The question here is at which biaxial strain in the (110) plane the strain normal to the plane of Ti (fcc) reaches -1.456 %, within 0.300 %. It is answered with PBEsol calculations in VASP. For this question the available runs cover -3, -1.5, +1.5 and +3 % only.

The opening run is made at +3 % and comes out at -2.621 %.

The value so far is too low, and since a crystal that is stretched in a plane usually gets thinner across it, the next setting to try is +1.5 %, which gives -1.342 %. With this the result falls inside the tolerance, so no further runs are needed.